## Crystals that contain scandium: search for a prescribed maximum zone-centre phonon frequency without LO shift

From a set of 12 crystals that contain scandium, a crystal with a maximum zone-centre phonon frequency without LO shift of 256.7 cm⁻¹ is sought, with a tolerance of 30.0 cm⁻¹. The maximum zone-centre phonon frequency without LO shift is computed for one candidate at a time using HSE06 in the unnamed plane-wave code. For all candidates, the bulk modulus has already been calculated. The values are collected below.

| candidate | structure | bulk modulus (GPa) |
|---|---|---|
| Sc4GaN5 | R-3m | 221 |
| ScZnAu6 | P4/mmm | 130 |
| ScHfSn | P4/nmm | 89 |
| Sc3CuO | Pm-3m | 109 |
| MgScCu2 | Heusler | 78 |
| Mg2Sc6O | Fm-3m | 65 |
| MgSc3O | Pm-3m | 91 |
| Sc2TaNbO8 | P2 | 190 |
| Ca2ScBiO6 | R-3 | 134 |
| Y3ScO | Pm-3m | 66 |
| ScWO4 | Cmmm | 227 |
| Sc3ZnO | Pm-3m | 107 |

In earlier results for crystals that contain scandium, those with a higher bulk modulus have mostly shown a higher maximum zone-centre phonon frequency without LO shift. The search makes use of this relation when selecting candidates.

The search begins with ScWO4. Its maximum zone-centre phonon frequency without LO shift is calculated to be 867.3 cm⁻¹. The target has been exceeded, which calls for a lower bulk modulus. The next candidate is MgScCu2, with 78 GPa, and the result is 267.5 cm⁻¹. With this result the search is complete after two runs. The crystal matches 256.7 cm⁻¹ within the tolerance.